The search covers 8 crystals with the rock-salt structure. Goal: a minimum direct gap of 4.188 eV, within 0.200 eV. Each candidate is run separately with WC in FLEUR MaX-R8.1. All crystals were relaxed with PBEsol first.

Each candidate comes with a known mean atomic mass, as follows:

```
candidate,mean atomic mass (u)
NaBr,51.4
LiCl,21.2
KCl,37.3
CsF,76.0
PbSe,143.1
CsI,129.9
TlCl,119.9
KF,29.0
```

In earlier results on crystals with the rock-salt structure, mean atomic masses and minimum direct gaps mostly move in opposite directions: a higher mean atomic mass, a smaller minimum direct gap. That guides the choice. PbSe comes first, with a minimum direct gap of 0.151 eV. To bring the value up, the next candidate has a lower mean atomic mass: NaBr (51.4 u). It returns 4.082 eV. This is the crystal that was looked for.